The question is which of 13 crystals that contain indium has a maximum zone-centre phonon frequency without LO shift of 476.00 cm⁻¹, within 40.00 cm⁻¹. I calculate the maximum zone-centre phonon frequency without LO shift with PET-MAD-S 1.6 in UPET, one candidate at a time.

The table below lists the mean nearest-neighbour distance of each candidate from earlier calculations.

| candidate | mean nearest-neighbour distance (Å) |
|---|---|
| InH2F (P4/mmm) | 1.9410 |
| AlIn2Sb2P (C2/m) | 2.6319 |
| AlIn4As4P (R3m) | 2.5576 |
| Y2ScInN4 (I-4m2) | 2.3139 |
| GaIn4Bi5 (R3m) | 2.8669 |
| Ga2InBi3 (P3m1) | 2.7758 |
| AlIn4SbN6 (P3m1) | 2.0970 |
| InAu3Bi4 (P-3m1) | 2.9388 |
| ScIn2BN4 (Pm) | 1.8537 |
| In2Ag3Au3 (Pmm2) | 2.8680 |
| Li4InCuSn2 (R-3m) | 2.7331 |
| Y3ScIn4B4N12 (P3m1) | 1.8786 |
| KInAg2F6 (Fm-3m) | 2.3053 |

Earlier results for crystals that contain indium show that those with a larger mean nearest-neighbour distance mostly have a lower maximum zone-centre phonon frequency without LO shift, and I use that to guide the choice.

I start with In2Ag3Au3, which gives 172.88 cm⁻¹. Since the result lies below the target, I pick AlIn4As4P, whose mean nearest-neighbour distance is smaller at 2.5576 Å. It gives 366.28 cm⁻¹. A straight line through the last two results puts the target at a mean nearest-neighbour distance of about 2.3815 Å. Of the crystals left, Y2ScInN4 comes nearest (2.3139 Å), and it gives 464.57 cm⁻¹. That is within the tolerance, so this is the crystal the search was for.